## Tuning the volume per atom of Mn6CuPt5 (Pmmm) by biaxial strain in the (010) plane

The question is which biaxial strain in the (010) plane brings the volume per atom of Mn6CuPt5 (Pmmm) to 14.64 Å³, within 0.01 Å³. Each run uses MACE-MPA-0 in MACE. Available settings for runs: -2.4, -1.6, -0.8 and 0 %, and none in between.

A first calculation at −2.4 % yields 14.56 Å³. So far the result is too low, and stretching a crystal usually gives it more volume. The search therefore moves to −1.6 %: 14.64 Å³. This is within tolerance of the target, 14.64 Å³, and the search ends after two runs.